Calculations with r2SCAN in VASP were used to establish the biaxial strain in the (0001) plane at which Zn4CdS5 (P3m1) attained a minimum direct gap of 1.99 eV, with a tolerance of 0.01 eV. The grid of settings comprised -2, -1, 0, +1 and +2 % only.

The first run, at -1 %, gave 1.89 eV. The value was too low. To establish which way to proceed, a second run was carried out at +1 %, with the result 1.99 eV. This agreed with the target of 1.99 eV within the tolerance, and no more runs were needed after two runs.